## Determination of the biaxial strain in the (001) plane at which TaNbSe8 (P422) attains a specified volume per atom

Calculations with PET-OMAD-S, carried out in UPET, were used to determine the biaxial strain in the (001) plane at which the volume per atom of TaNbSe8 (P422) equals 22.270 Å³ within 0.050 Å³. The search is restricted to the computed settings, namely 0, +0.8, +1.6 and +2.4 %.

The first run, at +2.4 %, gives 22.943 Å³. As stretching a crystal usually gives it more volume, and the value obtained so far was too high, the search continued with +0.8 %. The result was 22.281 Å³. As the result falls within the tolerance, the search is complete.